# Selection among crystals that contain niobium by formation energy

Which of the 11 crystals that contain niobium has a formation energy of 0.5316 eV/atom, to within 0.0700 eV/atom? Calculations with PBEsol in GPAW answer this, taking one candidate at a time. Known volume per atom of the candidates (earlier calculations):

| candidate | volume per atom (Å³) |
|---|---|
| K2TaNbO6 (Fm-3m) | 12.67 |
| NbWMo2 (Heusler) | 15.85 |
| NbSi2 (P6_422) | 14.40 |
| Nb2CN (P-3m1) | 10.63 |
| NbPSe (Immm) | 17.00 |
| HfNbW4C6 (P3m1) | 10.67 |
| NbSi3Ge2C2 (Amm2) | 15.66 |
| Hf3Nb3C2N4 (C2/m) | 11.16 |
| NbPd3 (I4/mmm) | 14.96 |
| TaNbCu6S8 (P-42m) | 20.14 |
| YNb (WC type) | 22.49 |

Rule from earlier results, limited to crystals that contain niobium: a larger volume per atom mostly goes with a higher formation energy. This rule guides the choice.

The first candidate is NbSi2, with a formation energy of -0.6625 eV/atom.

Since the value lies below the target, TaNbCu6S8 is chosen for its larger volume per atom of 20.14 Å³. It yields -0.6312 eV/atom.

The result falls short of the target. The next candidate has a larger volume per atom: YNb (22.49 Å³), giving 0.4924 eV/atom.

This is the crystal sought. The search is complete after three runs.